# Choice of a crystal among strontium-doped crystals by substitution energy

Among 11 strontium-doped crystals, which one reaches a substitution energy of -0.65 eV within 0.10 eV? PET-MAD-S 1.6 calculations in UPET test one candidate at a time.

The change in volume per atom of each candidate is known from earlier calculations and is listed below.

```
candidate,crystal structure,defect,change in volume (%)
Cs2SeBr6,Fm-3m,"Sr-doped, cell of 36 atoms",-1.5
LaAs,rock salt,"Sr-doped, cell of 54 atoms",0.2
LaAlTe3,I-4m2,"Sr-doped, cell of 25 atoms",0.2
CsRbPtI6,F-43m,"Sr-doped, cell of 36 atoms",-0.5
CaAl2Ni3,P6/mmm,"Sr-doped, cell of 36 atoms",1.0
La2CuSi3,P-6m2,"Sr-doped, cell of 24 atoms",0.7
BaCaNb2O6,P4mm,"Sr-doped, cell of 40 atoms",0.1
WN,WC type,"Sr-doped, cell of 36 atoms",4.5
LaTi2O6,I-42m,"Sr-doped, cell of 36 atoms",0.4
MoN,P6_3/mmc,"Sr-doped, cell of 32 atoms",3.5
KAu5,P6/mmm,"Sr-doped, cell of 36 atoms",-0.2
```

For strontium-doped crystals, earlier results link a larger change in volume per atom to a higher substitution energy in most cases. The choice of the next candidate follows this trend.

The first candidate is Sr-doped KAu5, with a substitution energy of -1.54 eV. This is too low, so the next candidate has a larger change in volume per atom: Sr-doped La2CuSi3, at 0.7 %. It gives 0.84 eV. A straight line through the last two results puts the target at a change in volume per atom of about 0.1 %. Of the crystals left, Sr-doped BaCaNb2O6 comes nearest (0.1 %) and gives -0.61 eV. This is the crystal that was looked for, and the search stops here.